The question here is at which biaxial strain in the (100) plane the in-plane stress of Ni2Pt2Si3Ge (Pm) reaches -1.22 GPa, within 0.30 GPa. Calculations with PET-OMat-S in UPET 0.3.1 are used to answer it. Runs are possible at -1.6, -0.8, +0.8 and +1.6 % and at no other setting.

We start at +1.6 %, which gives 2.45 GPa. So far the result is too high. It is known that more stretching needs more tensile stress, and this points to -0.8 % as the next setting. That run gives -1.29 GPa. With -1.29 GPa at -0.8 %, the target of -1.22 GPa is met after two runs.